Using r2SCAN in VASP, we calculate the ionisation energy of 11 films that contain oxygen one by one until one reaches 5.115 eV, within 0.200 eV.

For each candidate, the mean nearest-neighbour distance is already known from previous calculations:

| candidate | crystal structure | film | mean nearest-neighbour distance (Å) |
|---|---|---|---|
| HfSnO4(110) | I4_1md | 7.3 Å | 1.9981 |
| YAlO3(11-20) | R-3c | 10.5 Å | 1.9318 |
| ZnCdO2(010) | Cm | 6.8 Å | 1.9723 |
| Ba2YNbO6(110) | Fm-3m | 5.9 Å | 2.1120 |
| MgV2O6(010) | C2/m | 6.9 Å | 1.7183 |
| CsAuO(100) | Cmcm | 8.7 Å | 2.3364 |
| Al2O3(100) | C2/m | 5.8 Å | 1.7816 |
| KAlMo2O8(10-10) | P-3m1 | 4.9 Å | 1.8005 |
| SnSiO4(100) | Pmn2_1 | 4.4 Å | 1.7294 |
| LuYO3(11-20) | P3m1 | 5.5 Å | 2.1302 |
| ZnSiO3(11-20) | R3m | 6.3 Å | 1.7299 |

Earlier data on films that contain oxygen show a tendency that helps here. Those with a larger mean nearest-neighbour distance mostly have a lower ionisation energy, and the next candidate is chosen accordingly. We begin with ZnCdO2(010). Its ionisation energy comes out as 5.993 eV. Since the result lies above the target, we turn to a crystal with a larger mean nearest-neighbour distance. This is Ba2YNbO6(110), at 2.1120 Å, and it gives 5.200 eV. The search ends with this crystal, after two runs.